## A search among crystals that contain zinc for a chosen effective hole mass

Among 10 crystals that contain zinc, one was sought whose effective hole mass came to 0.19 mₑ, to within 0.04 mₑ. The candidates were calculated one by one with RPBE, using SIESTA. Relaxation of the crystal structures had been carried out earlier, with PBE.

The table below lists the minimum direct gap of the candidates, taken from earlier calculations.

```json
[
  {"candidate": "K2Zn3P2Br2", "structure": "Ima2", "minimum direct gap (eV)": 2.55},
  {"candidate": "Zn2GeSnO6", "structure": "R3", "minimum direct gap (eV)": 1.90},
  {"candidate": "ZnSiN2", "structure": "P3m1", "minimum direct gap (eV)": 0.70},
  {"candidate": "Mg2ZnCdS4", "structure": "P3m1", "minimum direct gap (eV)": 2.22},
  {"candidate": "ZnCdPb6Se8", "structure": "P2/m", "minimum direct gap (eV)": 0.65},
  {"candidate": "Mg2Zn2HgTe5", "structure": "R3m", "minimum direct gap (eV)": 0.89},
  {"candidate": "Mg5ZnO6", "structure": "P2/m", "minimum direct gap (eV)": 3.75},
  {"candidate": "Mg2ZnHgTe4", "structure": "R3m", "minimum direct gap (eV)": 0.90},
  {"candidate": "MgZn4Te5", "structure": "R3m", "minimum direct gap (eV)": 1.50},
  {"candidate": "MgZn6O7", "structure": "Cm", "minimum direct gap (eV)": 1.25}
]
```

For crystals that contain zinc, earlier work had found that the effective hole mass tended to be larger when the minimum direct gap was larger. This served as a guide in choosing candidates. For MgZn6O7, the first candidate, the effective hole mass was 0.58 mₑ. Too high a value led to ZnSiN2, whose minimum direct gap of 0.70 eV was smaller. The calculation gave 0.62 mₑ. The calculation for ZnSiN2 went against the rule of thumb and led away from the target. Evidently more than the minimum direct gap mattered. The search went on. As the value was above the target, ZnCdPb6Se8 was calculated next, having a smaller minimum direct gap, 0.65 eV. It gave 0.21 mₑ. This crystal matched the target, and the search was complete after three runs.